Candidates from crystals that contain nitrogen with a prescribed band gap

The aim of this search is to identify, among 10 crystals that contain nitrogen, one whose band gap equals 1.02 eV to within 0.10 eV. Each candidate was calculated individually with the unnamed plane-wave code at the PBE+D3(BJ) level. Known values of mean atomic mass for the candidates are collected in the table below.

| candidate | mean atomic mass (u) |
|---|---|
| HfN (rock salt) | 96.2 |
| TiN (rock salt) | 30.9 |
| CdH4C4N2Cl2 (C2/m) | 20.3 |
| H18C8N4O5 (C2) | 7.2 |
| ZrN (rock salt) | 52.6 |
| BH12C4N (P-1) | 4.7 |
| Hf3N4 (I-43d) | 84.5 |
| Ca2ZnN2 (I4/mmm) | 34.7 |
| GaN (wurtzite) | 41.9 |
| PN (CsCl type) | 22.5 |

Previous results for crystals that contain nitrogen show a general tendency for the band gap to be smaller when the mean atomic mass is higher, and candidates were chosen with this in mind.

Starting with BH12C4N, the calculated band gap is 5.43 eV. The value lies above the target. The next candidate, HfN, has a higher mean atomic mass of 96.2 u and yields 0.00 eV. Joining the last two points by a straight line suggests a mean atomic mass of roughly 79.0 u. We therefore calculated Hf3N4 (84.5 u), the closest of those left, obtaining 1.07 eV. This is the crystal sought, identified after three runs.